### Setting the density of Al6AsP5 (P-4m2) by adjusting the pressure

Aim: find the pressure at which Al6AsP5 (P-4m2) has a density of 2.655 g/cm³, within 0.006 g/cm³, using PBEsol in VASP 6.6.1. Calculations can be done at 0, 1, 2, 3 and 4 GPa and at no other settings.

First run at 1 GPa: 2.629 g/cm³. Because pressure raises the density, a value that is too low points to 2 GPa as the next setting. It gives 2.658 g/cm³. With this result inside the tolerance, the search is complete.